The goal is a lattice parameter c of 10.7735 Å for GaIn3P4 (Pmmm), within 0.0200 Å. We vary the pressure and calculate with PBEsol in VASP. Calculations are available only at 0, 1.5, 3 and 4.5 GPa.

A first run at 0 GPa yields 11.0681 Å. So far the value is too high. The next setting is 1.5 GPa, chosen because pressure usually shortens the lattice parameters. It gives 10.8989 Å. The last two runs suggest, by a straight line, about 2.6 GPa. The closest setting we can use is 3 GPa. It yields 10.7613 Å. This value is close enough to 10.7735 Å. The search is complete after three runs.

All runs described above are listed below in order.

```
pressure (GPa)    c (Å)
0               11.0681
1.5             10.8989
3               10.7613
```